There are 11 crystals that contain zinc to choose from, and the goal is a volume per atom of 22.9 Å³ within 0.6 Å³. Candidates are calculated in turn with PBE in Quantum ESPRESSO 7.5. The following list gives the mean atomic mass of each candidate, known in advance.

```
candidate,structure,mean atomic mass (u)
ZnP2O6,C2/c,25
MgZn3CdO5,Cm,41
TiZnBi2O6,Amm2,63
ZnAl3FeNi3,P4mm,47
MgZnHgTe3,P3m1,112
Zn3Te2Se,I-4m2,88
ZnSiN2,R-3m,30
ZnTe,rock salt,96
Zn2CdHgS4,P3m1,72
Zn5Te2SeS2,I-4m2,73
Ca4ZnO5,I4/m,31
```

Earlier results for crystals that contain zinc show that those with a higher mean atomic mass mostly have a larger volume per atom. That guides the choice of the next candidate. Starting with Zn5Te2SeS2, the calculated volume per atom is 24.4 Å³. That is too high, so the next pick has a lower mean atomic mass: TiZnBi2O6, with 63 u. It gives 15.6 Å³. Drawing a straight line through the last two results gives a mean atomic mass of roughly 71 u. The closest remaining match is Zn2CdHgS4 at 72 u, with a result of 23.2 Å³. With this result inside the tolerance, the search is complete after three runs.